For ZrO2 (P4_2/nmc), the aim is a band gap of 4.123 eV within 0.030 eV. The share of Zr replaced by Hf is varied, and each setting is calculated with PBEsol in the unnamed code. We were able to run the calculations at 0, 25, 50, 75 and 100 %, and at no other settings.

Starting at 50 %, we obtain 4.260 eV. Because the value lies above the target and the direction is not yet known, we add a run at 0 %. It yields 3.997 eV. Drawing a straight line through the two most recent points gives roughly 24 % for the target. The closest setting we can use is 25 %, and it yields 4.114 eV. The run at 25 % gives 4.114 eV, which meets the target of 4.123 eV. In total, three runs were needed.